To find a crystal with a maximum zone-centre phonon frequency without LO shift of 207.29 cm⁻¹, within 20.00 cm⁻¹, among 10 crystals of space group Fd-3m, the candidates are calculated successively with MACE-MPA-0 in MACE 0.3.16.

For each candidate, the volume per atom has been determined in earlier calculations. These values are collected below.

```
candidate  volume per atom (Å³)
RbOs2Se6                  27.99
PbS2                      26.73
Sc2Ti2O7                  10.90
Co3S4                     14.29
AlCu                      13.69
Si3Sb4                    26.71
CdNiO2                    11.44
Co3Se4                    17.46
Sn2Sb2O7                  13.59
Co3Te4                    21.07
```

Earlier results for crystals of space group Fd-3m show that those with a larger volume per atom mostly have a lower maximum zone-centre phonon frequency without LO shift, and this guides the choice of candidates.

1. The first calculation, for Co3S4, gives a maximum zone-centre phonon frequency without LO shift of 380.54 cm⁻¹.
2. The result lies above the target. A candidate with a larger volume per atom is therefore selected, namely Co3Se4, at 17.46 Å³, and its calculation yields 250.77 cm⁻¹.
3. Since the value exceeds the target, the next candidate should have a larger volume per atom. The choice falls on Co3Te4 (21.07 Å³), which gives 234.45 cm⁻¹.
4. A straight line through the last two results places the target at a volume per atom of about 27.08 Å³. Of the remaining candidates, PbS2 comes closest, with 26.73 Å³, and gives 265.92 cm⁻¹.
5. Against the expected tendency, PbS2 lies further from the target than before. The volume per atom evidently does not determine the outcome on its own, and the search proceeds. To lower the result, the search moves to a larger volume per atom, selecting RbOs2Se6 (27.99 Å³). The value obtained is 214.64 cm⁻¹.

This crystal is therefore the one sought, and the search ends.